The goal is to find the shear strain between [1-100] and [11-20] at which the mean nearest-neighbour distance for GaN (wurtzite) comes to 1.9439 Å, within 0.0005 Å. I ran Tersoff calculations in LAMMPS 22 Jul 2025 at several settings. We can only run at 0, +2.25, +4.5 and +6.75 %, which means the closest match among those is the best we can report.

The first run, at 0 %, gives 1.9479 Å.

Since the first run used an extreme setting and its value was too high, the search can only move one way from there. The next run, with +4.5 %, gave 1.9410 Å.

A straight-line fit to the last two runs points to about +2.6 %. The nearest setting is +2.25 %, with a result of 1.9442 Å.

That sits within the tolerance of the target, so no further runs are needed. Total: three runs.